## Candidates among sheets that contain selenium for a required minimum direct gap

Among 10 sheets that contain selenium, a crystal with a minimum direct gap of 1.47 eV (tolerance 0.07 eV) is sought. Candidates are calculated one after the other with r2SCAN+rVV10 using the unnamed code. The mean nearest-neighbour distance of each candidate is known from earlier calculations and is listed in the following table.

```
candidate              form  mean nearest-neighbour distance (Å)
In6Se5S            2 layers                                2.612
BiSb5Te6Se3    single layer                                2.978
Sb4Te4SeS          2 layers                                2.800
PbSeO3         single layer                                1.819
Bi3SbTe5Se         2 layers                                2.981
Bi2As2Te2SeS3  single layer                                2.628
SnSb2Te2Se2    single layer                                2.896
Pt4SeS3O4      single layer                                2.205
SnSeS              2 layers                                2.627
Ga3SeS2            2 layers                                2.352
```

For sheets that contain selenium, a smaller minimum direct gap has mostly been found together with a larger mean nearest-neighbour distance in earlier results, and candidates are chosen on this basis.

A first calculation is made for Sb4Te4SeS, giving 0.67 eV. As the value lies below the target, In6Se5S is selected, having a smaller mean nearest-neighbour distance of 2.612 Å. It gives 1.56 eV. By a straight line through the last two points, the target lies near a mean nearest-neighbour distance of 2.631 Å. Bi2As2Te2SeS3, with 2.628 Å, comes closest and gives 1.04 eV. Too low a value calls for a smaller mean nearest-neighbour distance, and SnSeS, with 2.627 Å, is calculated next, yielding 1.51 eV. The crystal looked for is thus identified, its result matching the target of 1.47 eV.